So here's the problem: of 15 crystals of space group Pm-3m that contain nitrogen, which one has a volume per atom of 10.63 Å³, to within 0.50 Å³? We'll compute the volume per atom one candidate at a time, with LAK in VASP 6.6.1.

What we already know for every candidate is the mean atomic mass, listed here.

```
candidate  mean atomic mass (u)
ScIn3N4                    55.7
ZrHf3N4                    85.3
Hf4BN3                     95.8
Sc3ZrN4                    35.3
AlSn3N                     79.4
Ti4BN3                     30.5
GaAl3N4                    25.8
Hf4CN3                     96.0
Ti3AlN                     36.9
Zr4BN3                     52.2
Cr3GaN                     47.9
Al4PN3                     22.6
Ca3SiN                     32.5
Sr3BiN                     97.2
Ca3SbN                     51.2
```

We can lean on what is known for crystals of space group Pm-3m that contain nitrogen. There, those with a higher mean atomic mass have mostly shown a larger volume per atom, and this guides the choice.

So we try GaAl3N4 first, and the volume per atom is 8.60 Å³.

The value is below the target, so we move to Sc3ZrN4, with its higher mean atomic mass of 35.3 u. It gives 11.84 Å³.

The linear estimate says a mean atomic mass of about 31.8 u. The best match left is Ca3SiN, with 32.5 u, and it comes out at 22.16 Å³.

Against what the rule of thumb suggests, Ca3SiN takes us further from the target, which shows the mean atomic mass isn't the whole story. We're over the target, so the next candidate should have a lower mean atomic mass. Ti4BN3 has 30.5 u, and it comes out at 10.14 Å³.

Since the result is within the tolerance of the target value, this is the crystal we wanted.